The mean nearest-neighbour distance of NbSeS (single layer) depends on the biaxial strain in its plane. We look for the biaxial strain in its plane that gives 2.5237 Å, within 0.0010 Å. For this we run PBEsol calculations in VASP. The runs are limited to 0, +1, +2 and +3 %.

We start at 0 %. The result is 2.4998 Å.

Our value is too low. It is known that stretching a crystal usually moves its atoms apart. This points to +1 % as the next setting. With +1 %, the value is 2.5073 Å.

A straight line through the last two runs reaches the target at about +3.2 %. The nearest available setting is +3 %. It gives 2.5231 Å.

The result agrees with 2.5237 Å within the tolerance. The search ends after three runs.